The question here is which of 12 palladium-doped crystals has a change in volume per atom of 1.6 %, within 0.1 %. The change in volume per atom is calculated one candidate at a time with EAM in LAMMPS 22 Jul 2025. Earlier calculations provide the distance to the site's neighbours for every candidate, as summarised below.

```
candidate  crystal structure                      defect  mean distance to neighbours (Å)
FeNiPt2               P4/mmm  Pd-doped, cell of 32 atoms                            2.678
Pt                       fcc  Pd-doped, cell of 27 atoms                            2.776
AlPt3             Cu3Au type  Pd-doped, cell of 32 atoms                            2.772
FeCo4Ni4              I4/mmm  Pd-doped, cell of 27 atoms                            2.545
Ti                       hcp  Pd-doped, cell of 36 atoms                            2.922
FeNi6Pt               P4/mmm  Pd-doped, cell of 32 atoms                            2.547
TaCo2            cubic Laves  Pd-doped, cell of 24 atoms                            2.467
Fe3Ni13                P-6m2  Pd-doped, cell of 48 atoms                            2.548
Cu3Au             Cu3Au type  Pd-doped, cell of 32 atoms                            2.641
Cu                       fcc  Pd-doped, cell of 27 atoms                            2.583
NiCu                  P4/mmm  Pd-doped, cell of 32 atoms                            2.567
Au                       fcc  Pd-doped, cell of 27 atoms                            2.870
```

Among palladium-doped crystals, a larger distance to the site's neighbours has mostly gone together with a smaller change in volume per atom in earlier results. The search uses this as a guide. The first candidate is Pd-doped FeNi6Pt, and its change in volume per atom comes out as 0.7 %. That is below the target, so we choose Pd-doped TaCo2, whose distance to the site's neighbours of 2.467 Å is smaller. It gives 2.1 %. Following a straight line through the last two results, the target should lie near a distance to the site's neighbours of 2.496 Å. The closest remaining candidate, Pd-doped FeCo4Ni4 at 2.545 Å, gives 1.6 %. This crystal is the one sought, and the search ends with three runs in total.